The candidates are 9 crystals of space group I-4m2. The goal is a basal-plane lattice thermal conductivity at 300 K of 27.7 W/(m K), within 5.0 W/(m K). We calculate the basal-plane lattice thermal conductivity at 300 K of one candidate after another, with PBEsol in Quantum ESPRESSO. The mean atomic mass of each candidate is already known:

<table>
<tr><th>candidate</th><th>mean atomic mass (u)</th></tr>
<tr><td>Al2GaN3</td><td>28</td></tr>
<tr><td>Ga3P2N</td><td>48</td></tr>
<tr><td>ZnCd2Te2Se</td><td>104</td></tr>
<tr><td>TiSi2C3</td><td>23</td></tr>
<tr><td>NbAlO4</td><td>31</td></tr>
<tr><td>Al3As2P</td><td>44</td></tr>
<tr><td>AlB2N3</td><td>15</td></tr>
<tr><td>B3AsN2</td><td>23</td></tr>
<tr><td>Al2BP3</td><td>26</td></tr>
</table>

Among crystals of space group I-4m2, earlier results link mean atomic mass and basal-plane lattice thermal conductivity at 300 K. A higher mean atomic mass mostly means a lower basal-plane lattice thermal conductivity at 300 K. We pick candidates on that basis.

Al2GaN3 is calculated first. Its basal-plane lattice thermal conductivity at 300 K is 141.1 W/(m K). Above the target. The next candidate, Ga3P2N, has a higher mean atomic mass of 48 u. It gives 33.8 W/(m K). The value is too high. A higher mean atomic mass should help, so we try ZnCd2Te2Se (104 u). It gives 5.8 W/(m K). Answer: none. After three runs, the wanted mean atomic mass should fall between 48 u and 104 u. None of the remaining candidates has a mean atomic mass in that interval. The nearest result was Ga3P2N's, at 33.8 W/(m K).